# GaSb (zinc blende): finding the right share of Ga replaced by Al for a target longitudinal speed of sound

Here's the question. At what share of Ga replaced by Al does the longitudinal speed of sound of GaSb (zinc blende) reach 4.33 km/s, within 0.03 km/s? We answer it with PET-OMat-S calculations in UPET. Runs are possible at 0, 25, 50, 75 and 100 %. That's the full list.

Start with 0 %. It comes out at 4.03 km/s.

Too low at the extreme setting. So we can drop that end and look only the other way. 25 % is next. The result is 4.19 km/s.

A linear estimate from the last two runs says about 47 %. Closest available is 50 %. It gives 4.33 km/s.

That is close enough to 4.33 km/s. The search is done after three runs.